Among 14 films with (001) faces, one with an electron affinity of 1.3 eV, within 0.1 eV, is sought. The electron affinity is calculated for one candidate after another with HSE06@PBE in GPAW. The crystal structures had been relaxed beforehand with PBE.

The band gap of each candidate is known from earlier calculations and is listed below.

<table>
<tr><th>candidate</th><th>crystal structure</th><th>film</th><th>band gap (eV)</th></tr>
<tr><td>CsAlBr4(001)</td><td>Pnma</td><td>10.3 Å</td><td>5.51</td></tr>
<tr><td>Na3HF2(001)</td><td>C2/m</td><td>19.0 Å</td><td>4.73</td></tr>
<tr><td>MgO(001)</td><td>rock salt</td><td>4.3 Å</td><td>4.83</td></tr>
<tr><td>HfSnO4(001)</td><td>P2/c</td><td>7.9 Å</td><td>3.83</td></tr>
<tr><td>KBr(001)</td><td>rock salt</td><td>16.8 Å</td><td>5.25</td></tr>
<tr><td>YN(001)</td><td>rock salt</td><td>12.3 Å</td><td>1.35</td></tr>
<tr><td>PtSiS(001)</td><td>P2_13</td><td>5.8 Å</td><td>1.49</td></tr>
<tr><td>Mg4ZnO5(001)</td><td>Immm</td><td>22.6 Å</td><td>3.45</td></tr>
<tr><td>SrTe2(001)</td><td>Pa-3</td><td>4.0 Å</td><td>2.22</td></tr>
<tr><td>SiGeN2O(001)</td><td>P2_1</td><td>9.7 Å</td><td>3.96</td></tr>
<tr><td>MgS(001)</td><td>rock salt</td><td>10.4 Å</td><td>3.96</td></tr>
<tr><td>AlBiO3(001)</td><td>C2/m</td><td>13.5 Å</td><td>2.81</td></tr>
<tr><td>Bi2Se3(001)</td><td>Pnma</td><td>17.1 Å</td><td>1.54</td></tr>
<tr><td>MgTa2O6(001)</td><td>P4_2/mnm</td><td>18.5 Å</td><td>4.71</td></tr>
</table>

Among films with (001) faces, a smaller electron affinity is mostly seen where the band gap is larger, according to earlier results. This guides the selection.

As the first candidate, Bi2Se3(001) is calculated, and its electron affinity comes out as 4.2 eV.

As the value is too high, KBr(001) is calculated next, its band gap being larger at 5.25 eV. The result is 1.3 eV.

With this result, the search is concluded. This crystal meets the target.